At which biaxial strain in the (0001) plane does the density of states near the Fermi level of Si3Ge4Pb (P3m1) reach 0.24 states/eV per atom, within 0.01 states/eV per atom? Answered by revPBE calculations in SIESTA 5.4.2. The input structures are PBEsol relaxed structures. Settings other than -4.5, -3, -1.5 and 0 % cannot be run.

At -3 % the result is 0.19 states/eV per atom. Too low, and the direction is not yet known, so a second run at -1.5 %: 0.16 states/eV per atom.

The last two points, joined by a straight line, give about -5.5 %. Closest available is -4.5 %, giving 0.24 states/eV per atom. This lies within tolerance. No further runs are needed.